Target: an in-plane stress of 4.277 GPa for SrHf2PbO6 (Pmm2), within 0.800 GPa, reached by adjusting the biaxial strain in the (001) plane. Each run is a MACE-MPA-0 calculation in MACE 0.3.16. The available settings are limited to -3, -1.5, +1.5 and +3 %.

At -3 %, the first result is -7.316 GPa. So far the result is too low. It is known that more stretching needs more tensile stress. The next setting was therefore +1.5 %, which gave 4.311 GPa. The target of 4.277 GPa is met within the tolerance. The search is complete after two runs. By interpolation, the exact target of 4.277 GPa corresponds to about +1.49 %.